**Finding the strain along [1-100] under uniaxial stress that gives Mn3Fe8Co (R32) a chosen volume per atom**

The aim here is to find the strain along [1-100] under uniaxial stress at which the volume per atom of Mn3Fe8Co (R32) comes to 9.872 Å³, within 0.006 Å³. Each step is a PBEsol calculation run in VASP. Calculations are available only at -2.25, -1.5, -0.75 and 0 %, so the answer has to be one of these settings.

A first calculation at −2.25 % yields 9.799 Å³. The value so far is too low. Since stretching a crystal usually gives it more volume, the next setting to try is −1.5 %, which gives 9.838 Å³. The linear estimate from the last two runs is about −0.85 %. The nearest setting we can use is −0.75 %, giving 9.876 Å³. The result is therefore acceptable and no further runs are needed.

The following table summarises each run in turn, from first to last.

```
strain (%)  volume per atom (Å³)
−2.25                      9.799
−1.5                       9.838
−0.75                      9.876
```